Which of 12 crystals of space group P-43m has a Debye temperature of 302.12 K, within 10.00 K? To answer this, we run MACE-MPA-0 calculations in MACE, one candidate at a time.

Each candidate comes with a known mean atomic mass, listed in the table below.

```
candidate,mean atomic mass (u)
Y2Mg3As4,61.2
Li4Zn4AsP3,38.1
Cd4TeSe3,101.8
Ta4Fe4BiSb3,126.8
B4As3P,37.4
Ge7Sn,78.4
Si7Ge,33.7
Cd4Te3Se,113.9
GaIn3Sb4,112.7
Ga3AlAs4,67.0
TaAu3S4,112.5
Zn3Sb2P4,62.6
```

The choice follows a trend from earlier results. In crystals of space group P-43m, the Debye temperature is mostly lower when the mean atomic mass is higher.

Our first calculation treats B4As3P and gives a Debye temperature of 592.96 K. This is above the target, so we pick a crystal with a higher mean atomic mass next: Cd4TeSe3, with a mean atomic mass of 101.8 u. It gives 166.48 K. The last two results suggest, by a straight line, a mean atomic mass of about 81.3 u for the target. Among the candidates left, Ge7Sn (78.4 u) is nearest, and its result is 283.42 K. From a linear estimate based on the last two results, we expect the target near a mean atomic mass of 74.7 u. The nearest remaining candidate is Ga3AlAs4, at 67.0 u, which yields 309.39 K. The result falls within the tolerance, so this is the crystal the search is after.